Finding a crystal with a given ionisation energy among films with (100) faces

We have 12 films with (100) faces. We want one with an ionisation energy of 10.062 eV, give or take 0.200 eV. Each candidate is calculated separately with HSE06@PBE in GPAW 26.7.0. The atoms were not relaxed in these runs. That step had been done before, with PBEsol. First, the known values. Earlier calculations give each candidate's band gap, as listed here.

| candidate | crystal structure | film | band gap (eV) |
|---|---|---|---|
| GeO2(100) | Pbcn | 6.5 Å | 3.583 |
| Al5AsP4(100) | I-4 | 8.7 Å | 1.196 |
| HfGeO4(100) | Cmmm | 6.5 Å | 3.406 |
| Ga5Sb4As(100) | I-4 | 19.0 Å | 1.121 |
| Ga2AsP(100) | P-4m2 | 9.8 Å | 1.397 |
| Zn2CdTe3(100) | I-4m2 | 11.0 Å | 2.304 |
| SiO2(100) | rutile | 12.6 Å | 6.679 |
| Bi2SO2(100) | I4/mmm | 7.6 Å | 2.436 |
| MgGeO3(100) | Pnma | 10.3 Å | 3.752 |
| Bi2Se3(100) | Pnma | 17.5 Å | 1.493 |
| Li2CdSiO4(100) | C2/m | 4.8 Å | 3.555 |
| InBAsP(100) | Pmn2_1 | 7.4 Å | 1.766 |

Here is a rule of thumb for films with (100) faces. When the band gap is larger, the ionisation energy is mostly higher, too. Earlier results support this, and we use it to choose.

1. First up is GeO2(100), which gives 9.775 eV.
2. Below target. We go to MgGeO3(100), with its larger band gap of 3.752 eV, and get 7.726 eV.
3. With MgGeO3(100), we got further from the target. The rule of thumb did not hold here. The band gap clearly is not the whole story. We fell short. So we pick SiO2(100), which has a larger band gap of 6.679 eV. The result is 9.965 eV.

That is close enough to the target. This crystal is the one, and it took three runs to find.